One by one, 11 films with (311) faces can be calculated with PET-OMat-S in UPET 0.3.1. The question is which of them has a surface energy of 0.81 J/m², within 0.08 J/m².

From earlier calculations, the mean nearest-neighbour distance of each candidate is already known:

```
candidate   crystal structure    film  mean nearest-neighbour distance (Å)
LiAl3(311)         Cu3Au type  12.1 Å                               2.7743
V(311)                    bcc   6.8 Å                               2.4091
Co3Rh(311)         Cu3Au type   4.3 Å                               2.3657
Co(311)                   fcc  13.8 Å                               2.4389
Na2Te(311)       antifluorite   8.7 Å                               2.9548
Ni3Ge(311)         Cu3Au type   5.3 Å                               2.4013
Ni3Si(311)         Cu3Au type   7.3 Å                               2.3441
Ni(311)                   fcc   9.5 Å                               2.4204
Be2B(311)        antifluorite  11.0 Å                               1.9204
NiAs2(311)           fluorite   8.8 Å                               2.4287
Au(311)                   fcc  11.1 Å                               2.8501
```

The search is guided by earlier results for films with (311) faces, in which a larger mean nearest-neighbour distance usually came with a lower surface energy.

For Co(311), the first candidate, the result is 2.60 J/m².

That is too high, so the next candidate should have a larger mean nearest-neighbour distance: Na2Te(311), at 2.9548 Å. It gives 0.42 J/m².

The last two results, taken along a straight line, suggest a mean nearest-neighbour distance of about 2.8625 Å. Among the remaining candidates, Au(311) with 2.8501 Å lies closest. Its result is 0.80 J/m².

The value lies within the tolerance, which makes this crystal the answer to the search.